At which biaxial strain in its plane does the mean nearest-neighbour distance of HfTaSn2S8 (single layer) come to 2.498 Å, within 0.001 Å? Calculations with PBEsol in VASP answer this. Runs are available only at the following settings: -1.5, -0.75, 0, +0.75 and +1.5 %.

Run 1 at 0 %: 2.502 Å. The current value is too high. Since stretching a crystal usually moves its atoms apart, the next run uses -0.75 %. It gives 2.497 Å. This satisfies the tolerance, so no further runs are needed. Total: two runs. Interpolation between the runs puts exactly 2.498 Å at about -0.600 %.